## Finding the right biaxial strain in the (100) plane for a chosen in-plane stress in HfGeSn2O8 (Pmmm)

The goal is an in-plane stress of -5.46 GPa for HfGeSn2O8 (Pmmm), give or take 0.50 GPa. The question is what biaxial strain in the (100) plane gets there. We use PBEsol calculations in VASP to find out. Runs were possible at a fixed set of settings only. These were -1.6, -0.8, +0.8 and +1.6 %.

At +1.6 %, the calculation gives 4.95 GPa.

The search tries -0.8 % next and gets -2.72 GPa. The reason for this choice is simple. The value was too high, and more stretching needs more tensile stress.

A linear estimate from the last two results points to about -1.66 %. We run the closest setting, -1.6 %, and get -5.59 GPa.

This is close enough to the target of -5.46 GPa. The search stops after three runs.